The aim is a crystal with an elastic constant C11 of 345 GPa, within 10 GPa, chosen from 12 crystals of space group P4/mmm. Candidates are calculated one by one with SevenNet-l3i5 in SevenNet. Here is the mean nearest-neighbour distance of each candidate, as found in earlier calculations.

```
candidate,mean nearest-neighbour distance (Å)
Ta2CuPt,2.703
SrZrAl2O6,2.000
ZrHfN2,2.286
CrW3O12,1.909
Ca3MnO4,2.318
TaRuPb2O6,2.146
Cr6CoRuN2,2.040
RbLaHf2O6,2.230
TaNbO4F2,1.976
Ba3CdP2O,2.579
Mg4SiGe,2.759
Al4CoRhIr2,2.551
```

Within crystals of space group P4/mmm, earlier results point to a trend: the mean nearest-neighbour distance and the elastic constant C11 mostly move in opposite directions. I choose the next candidate with this in mind.

1. Starting with Mg4SiGe, I get 89 GPa.
2. The value falls short, so I look for a smaller mean nearest-neighbour distance and pick TaRuPb2O6, at 2.146 Å. Its result is 296 GPa.
3. A straight line through the last two results puts the target at a mean nearest-neighbour distance of about 2.001 Å. Of the crystals left, SrZrAl2O6 comes nearest, at 2.000 Å, and it gives 300 GPa.
4. Since the value lies below the target, I choose a crystal with a smaller mean nearest-neighbour distance. This is CrW3O12 (1.909 Å), which gives 430 GPa.
5. A linear estimate from the last two runs gives a mean nearest-neighbour distance of about 1.968 Å. The closest candidate still available is TaNbO4F2, at 1.976 Å, and it comes out at 339 GPa.

This is near enough to 345 GPa, and I take this crystal as the one sought.